# Finding the biaxial strain in its plane that gives SbAsTe2S (single layer) the wanted film height

We seek the biaxial strain in its plane at which SbAsTe2S (single layer) attains a film height of 6.51 Å to within 0.02 Å, determining it through MACE-MPA-0 calculations in MACE. Because runs can be performed only at -2, -1, 0, +1 and +2 %, the discussion that follows is confined to these settings.

The search begins at 0 %, where the result is 6.58 Å. Being too high, the value calls for a second run to find the direction, and at -2 % this yields 6.75 Å. Drawing a straight line through the last two points suggests roughly +0.8 %, so the run is made at the nearest setting, +1 %, which yields 6.50 Å. This lies within the tolerance, and the search ended there.